## Matching a required band gap among crystals that contain cerium

Task: find which of 12 crystals that contain cerium has a band gap of 2.4 eV, within 0.1 eV. Band gap is calculated one candidate at a time with r2SCAN in the unnamed code.

For each candidate, the mean nearest-neighbour distance is available from earlier calculations. The values are as follows.

```json
[
  {"candidate": "CeRu4P12 (Im-3)", "mean nearest-neighbour distance (Å)": 2.3689},
  {"candidate": "CeTl3F6 (Fm-3m)", "mean nearest-neighbour distance (Å)": 2.5293},
  {"candidate": "CePrH6 (P4/mmm)", "mean nearest-neighbour distance (Å)": 2.3397},
  {"candidate": "Cs3CeF6 (Fm-3m)", "mean nearest-neighbour distance (Å)": 2.5989},
  {"candidate": "CeS (rock salt)", "mean nearest-neighbour distance (Å)": 2.8432},
  {"candidate": "CeO2 (rutile)", "mean nearest-neighbour distance (Å)": 2.2551},
  {"candidate": "CeO2 (I4_1/amd)", "mean nearest-neighbour distance (Å)": 2.2322},
  {"candidate": "CeZr3O8 (Pm-3m)", "mean nearest-neighbour distance (Å)": 2.2294},
  {"candidate": "Ce3HfO8 (P4/mmm)", "mean nearest-neighbour distance (Å)": 2.2990},
  {"candidate": "Ce2AsN (R-3m)", "mean nearest-neighbour distance (Å)": 2.6646},
  {"candidate": "Ce3ZrO8 (Pm-3m)", "mean nearest-neighbour distance (Å)": 2.2749},
  {"candidate": "CePdSn (half-Heusler)", "mean nearest-neighbour distance (Å)": 2.8965}
]
```

Among crystals that contain cerium, a larger mean nearest-neighbour distance has mostly gone with a smaller band gap in earlier results. The search uses this to choose candidates.

1. First run: CeTl3F6, giving 0.0 eV.
2. To raise the value, CeZr3O8 (mean nearest-neighbour distance 2.2294 Å, so smaller) is tried: 2.4 eV.

This is close enough to 2.4 eV. The crystal sought has been found after two runs.